# Finding the shear strain between [110] and [001] that gives Sr2TiPbO6 (P4mm) the wanted mean nearest-neighbour distance

At what shear strain between [110] and [001] does the mean nearest-neighbour distance of Sr2TiPbO6 (P4mm) come to 2.1063 Å, to within 0.0004 Å? I looked for it with PET-OMat-S, run in UPET. I can only run it at 0, +1.5, +3 and +4.5 %.

The first run, at +4.5 %, gives 2.0977 Å. Since the first run already used a setting at the end of the range, there was nowhere to go but back. Its value had been too low. I moved to +3 %. That run gives 2.1007 Å. A straight line through the last two runs reaches the target at about +0.2 %. The nearest available setting is 0 %, which gives 2.1066 Å. That is within the tolerance, so the search stops here.

For reference, this is the full list of runs in order.

\begin{tabular}{lr}
\hline
strain (\%) & mean nearest-neighbour distance (Å) \\
\hline
4.5 & 2.0977 \\
3 & 2.1007 \\
0 & 2.1066 \\
\hline
\end{tabular}